Screening crystals of two elements for minimum direct gap

Which of 11 crystals of two elements has a minimum direct gap of 0.99 eV, within 0.20 eV? The minimum direct gap is calculated with r2SCAN in Quantum ESPRESSO, one candidate at a time. Before these calculations, all structures had been relaxed with rev-vdW-DF2. The candidates and their known mean atomic masses are:

| candidate | structure | mean atomic mass (u) |
|---|---|---|
| SiC | wurtzite | 20.05 |
| BN | rock salt | 12.41 |
| BN | NiAs type | 12.41 |
| BN | Fmm2 | 12.41 |
| BN | R3m | 12.41 |
| PtS2 | CdI2 type | 86.40 |
| SiC | P-6m2 | 20.05 |
| BP | P-6m2 | 20.89 |
| BN | P-6m2 | 12.41 |
| MoO3 | Cmcm | 35.99 |
| SrBr2 | rutile | 82.48 |

Earlier data on crystals of two elements show that the minimum direct gap is mostly smaller where the mean atomic mass is higher. This holds for crystals of two elements and directs the search.

First, BN (R3m) is calculated: 5.40 eV. Since the value is above the target, SrBr2 is chosen for its higher mean atomic mass of 82.48 u. Its result is 5.00 eV. The target lies below this value, so PtS2, at a higher mean atomic mass of 86.40 u, is calculated next: 0.89 eV. This is the crystal that was looked for, and the search ends.